This entry searches for the strain along [001] under uniaxial stress at which CoCu2Ag (Pmm2) has a Fermi velocity of 2.879 ×10⁵ m/s, within 0.004 ×10⁵ m/s. All runs use LDA in FLEUR MaX-R8.1. Before these calculations, all structures had been relaxed with PBEsol. Runs are available only at -1.6, -0.8, 0, +0.8 and +1.6 %.

Starting at +0.8 % gives 2.916 ×10⁵ m/s. This is above the target. To find the direction, a second run is made at 0 %. It gives 2.899 ×10⁵ m/s. A straight line through the two latest runs meets the target at about −0.94 %. At −0.8 %, the nearest setting, the run gives 2.878 ×10⁵ m/s. This is within the tolerance. The search ends.